### Scandium vacancies screened for a given defect formation energy

The question was which of 11 scandium vacancies would give a defect formation energy of 13.926 eV, with a tolerance of 0.200 eV. Candidates were calculated one after the other with PBEsol in the unnamed plane-wave code. For each candidate, the outward shift of the neighbours was available from previous calculations. These values are listed here.

```
candidate   crystal structure                                                defect  mean outward shift of neighbours (Å)
ScZrAgSe4                Imma                          Sc vacancy, cell of 27 atoms                                   0.0
Sc2O3                    Ia-3            Sc vacancy (site 1 of 2), cell of 39 atoms                                   0.2
Sc3TiN4                 Pm-3m                          Sc vacancy, cell of 31 atoms                                   0.1
Sc2Se3                    R-3            Sc vacancy (site 2 of 3), cell of 39 atoms                                   0.0
Sc5As4Se                 I4/m  Sc vacancy (next to 5 As and 1 Se), cell of 29 atoms                                   0.0
Sc3AlGaN5                  Cm            Sc vacancy (site 2 of 3), cell of 29 atoms                                   0.1
ScC                 rock salt                          Sc vacancy, cell of 53 atoms                                   0.1
Sc3AlIn2N6               P31m                          Sc vacancy, cell of 35 atoms                                   0.2
ThSc3As4                Pm-3m                          Sc vacancy, cell of 31 atoms                                   0.1
Sc3AlN4                  C2/m            Sc vacancy (site 1 of 2), cell of 31 atoms                                   0.1
Sc7P3                  P6_3mc            Sc vacancy (site 1 of 3), cell of 39 atoms                                   0.0
```

For scandium vacancies, earlier results had shown that the outward shift of the neighbours and the defect formation energy mostly rose together, with a larger outward shift of the neighbours giving a higher defect formation energy. We relied on this when choosing.

The first candidate was the Sc vacancy in ScZrAgSe4, whose defect formation energy came out at 6.362 eV.

The value fell short of the target, so the search turned to a crystal with a larger outward shift of the neighbours, the Sc vacancy in Sc2O3 at 0.2 Å. The result was 14.011 eV.

This crystal met the requirement, and no further candidates were checked.